Using HSE06 in VASP, I calculate the ionisation energy of one candidate at a time, looking among 13 sheets that contain bromine for a value of 5.78 eV within 0.10 eV. All calculations start from structures relaxed with PBE+D3(BJ). Known band gaps from earlier calculations, one per candidate:

```
candidate,form,band gap (eV)
GaCuBr4,2 layers,1.628
SbBr3,4 layers,2.931
MgGeBr6,2 layers,2.540
SbBrO,single layer,2.596
Nb3Br8,2 layers,0.317
NbIBrO,2 layers,1.822
MoTe4Br,2 layers,1.433
MgBr2,single layer,6.061
AuBr,3 layers,2.611
LiCuBr2,2 layers,3.851
Bi4BrCl3O4,single layer,3.623
CdBr2,2 layers,4.281
ZrBrN,single layer,2.640
```

Guide for the choice: in earlier results for sheets that contain bromine, crystals with a larger band gap have mostly had a higher ionisation energy.

The search begins with Bi4BrCl3O4, with an ionisation energy of 8.12 eV. Above the target, so the next candidate should have a smaller band gap. Nb3Br8, at 0.317 eV, gives 4.61 eV. The linear estimate from the last two runs is a band gap near 1.419 eV. The closest remaining candidate is MoTe4Br, at 1.433 eV. It gives 5.30 eV. Fitting a straight line to the last two results gives a band gap of about 2.209 eV. The nearest candidate left is MgGeBr6, at 2.540 eV, which gives 7.93 eV. From a straight line through the two latest results, the target lies near a band gap of 1.635 eV. GaCuBr4, with 1.628 eV, is closest and gives 6.29 eV. After five runs, I find no untried candidate with a band gap between 1.433 eV and 1.628 eV, which is the range where the results so far and the search rule place the wanted crystal. The closest result was that of MoTe4Br, at 5.30 eV.